# Setting the density of PtBi2 (P31m) by way of the biaxial strain in the (0001) plane

The target for PtBi2 (P31m) is a density of 12.62 g/cm³, within 0.01 g/cm³. The setting to find is the biaxial strain in the (0001) plane, and PBE calculations in Quantum ESPRESSO 7.5 are used for it. Calculations can be done at -3, -2, -1 and 0 % and at no other setting.

A first run at 0 % comes out at 12.53 g/cm³. So far the result is too low. We know that stretching a crystal usually lowers its density. That points to -2 %, which gives 12.71 g/cm³. The last two runs, joined by a straight line, point to about -1.0 %. So the next run is at -1 %, the nearest setting available, and it gives 12.62 g/cm³. With 12.62 g/cm³ at -1 %, the target is met after three runs.